## Crystals that contain phosphorus: screening for a target Debye temperature

Among 10 crystals that contain phosphorus, a crystal with a Debye temperature of 234.4 K is sought, within a tolerance of 10.0 K. Each candidate is calculated in turn, with SevenNet-l3i5 in SevenNet 0.13.0.

From previous calculations, the following values of the volume per atom are known for the candidates.

```
candidate     structure  volume per atom (Å³)
NaTaP2             R-3m                  19.2
AlInAsP            P3m1                  25.1
Si2P2O           Cmc2_1                  18.2
In4As3P           P-43m                  28.8
AlGaIn4Bi4P2       C222                  33.3
Cd2Ge2Bi2AsP         P1                  30.0
TaWMo2As2P2        Pmm2                  15.8
ZrZnP             P-62m                  16.5
B6Sb3As2P          P31m                  15.3
CdP4             P2_1/c                  21.0
```

Among crystals that contain phosphorus, a larger volume per atom has in earlier results mostly gone with a lower Debye temperature, and the selection is made accordingly.

Starting with TaWMo2As2P2, the result was 350.6 K. The result exceeds the target. The next candidate is therefore CdP4, whose volume per atom is larger at 21.0 Å³. Its result was 253.9 K. As the value is too high, the search moved to a larger volume per atom, choosing AlInAsP (25.1 Å³). The calculation gave 317.9 K. Against expectation, AlInAsP gave a result further from the target. The volume per atom does not account for everything, and the search goes on. As the value is too high, the search moved to a larger volume per atom, choosing Cd2Ge2Bi2AsP (30.0 Å³). The calculation gave 124.4 K. The straight line through the two latest results met the target at a volume per atom of about 27.2 Å³, and In4As3P, at 28.8 Å³, was the nearest candidate left. It gave 233.8 K. This identifies the crystal in question, and no further candidates were examined.